Which of 8 crystals that contain molybdenum has a Debye temperature of 375.82 K, within 9.00 K, is determined by calculating the Debye temperature for one candidate at a time with SevenNet-l3i5 in SevenNet. Earlier calculations give the volume per atom of every candidate, as listed in the following table.

```
candidate          volume per atom (Å³)
TiNbMo2 (P2/m)                    16.53
TaNb2Co7Mo3 (R3m)                 13.20
TiMo (Cmmm)                       16.10
Ga3WMo2O12 (C2/m)                 11.12
NbMoN2 (P-6m2)                    10.57
ZrMoSe8 (P422)                    23.91
TaWMoAsP2 (Cm)                    15.73
HfMoCN (R3m)                      11.23
```

A trend is known from earlier results for crystals that contain molybdenum: a larger volume per atom mostly goes with a lower Debye temperature. It is applied here to guide the choice.

A value of 199.73 K is calculated for the first candidate, ZrMoSe8.

As the last value lies below the target, TiNbMo2, with a smaller volume per atom of 16.53 Å³, follows. It yields 247.12 K.

A smaller volume per atom is sought because the last value is too low. The candidate Ga3WMo2O12 (11.12 Å³) is taken and gives 512.17 K.

A linear estimate from the last two results places the target at a volume per atom near 13.90 Å³. The closest remaining candidate is TaNb2Co7Mo3, at 13.20 Å³, which yields 379.37 K.

The target of 375.82 K is met, so this is the crystal that was looked for.